Goal: find the biaxial strain in the (0001) plane that brings the c-axis Drude plasma energy of MoB2 (R-3m) to 7.45 eV within 0.01 eV, using PBEsol calculations in VASP 6.6.1. The settings open to me are 0, +0.5, +1 and +1.5 %. Nothing in between can be run.

My first setting was +1.5 %, which gives 7.19 eV. I began at one end of the available settings. The value was too low, so the only settings left to try were on one side, and I continued with +0.5 %. It gave 7.36 eV. The straight line through the last two results meets the target at about −0.03 %. At 0 %, the closest setting, the result is 7.45 eV. That is within tolerance, so I stopped there.